This part of the report searches 12 crystals of space group P-6m2 that contain nitrogen for one with a maximum zone-centre phonon frequency without LO shift of 446 cm⁻¹, within 30 cm⁻¹, and the maximum zone-centre phonon frequency without LO shift of each candidate is calculated in turn with rVV10 in the unnamed code. Each candidate is listed below together with its mean atomic mass, which was known in advance.

| candidate | mean atomic mass (u) |
|---|---|
| Al2B2PN3 | 19 |
| AlN | 20 |
| RuBN2 | 35 |
| Al2B2SbN3 | 30 |
| Al2B2AsN3 | 24 |
| In2PN | 69 |
| AlBN2 | 16 |
| CrBN2 | 23 |
| MnBN2 | 23 |
| YPbI2N | 113 |
| GaN | 42 |
| AlBPN | 21 |

For crystals of space group P-6m2 that contain nitrogen, earlier results indicate that a higher mean atomic mass usually goes together with a lower maximum zone-centre phonon frequency without LO shift. This helped in deciding which candidate to try.

I started with RuBN2, and its maximum zone-centre phonon frequency without LO shift comes out as 991 cm⁻¹.

This is too high, so the next candidate should have a higher mean atomic mass: YPbI2N, with a mean atomic mass of 113 u, which gives 435 cm⁻¹.

That is within the tolerance, which identifies this crystal as the one being searched for.